Problem: determine the pressure that gives GaInP2 (R3m) a lattice parameter c of 19.63 Å ± 0.02 Å. Method: PET-OMat-S+D3(BJ), as run in UPET 0.3.1. Only the settings 0, 1.5, 3 and 4.5 GPa can be computed.

We begin at 4.5 GPa, which yields 19.41 Å. Result so far: too low. Physical basis for the next step: pressure usually shortens the lattice parameters. Next setting: 3 GPa, giving 19.51 Å.

From a linear estimate based on the last two runs, the target should be reached at roughly 1.2 GPa. The nearest available setting is 1.5 GPa, so the next run is made there. It gives 19.62 Å. Since this value is within the tolerance, no further run is needed. In total, the search took three runs.